### Tuning the mean nearest-neighbour distance of CdTe (zinc blende) through the share of Cd replaced by Hg

Calculations with LDA in VASP are used to find the share of Cd replaced by Hg at which the mean nearest-neighbour distance of CdTe (zinc blende) comes to 2.7828 Å, within 0.0006 Å. The available runs cover 0, 25, 50, 75 and 100 % and nothing in between.

The search opens at 100 %, where the result is 2.7951 Å. The search began at one boundary of the settings, where the value proved too high. Moving to the only side left, it tries 50 % and finds 2.7856 Å. A linear estimate from the last two results points to about 35 %. We run the nearest available setting, 25 %, and get 2.7826 Å. This lies close enough to the target to end the search.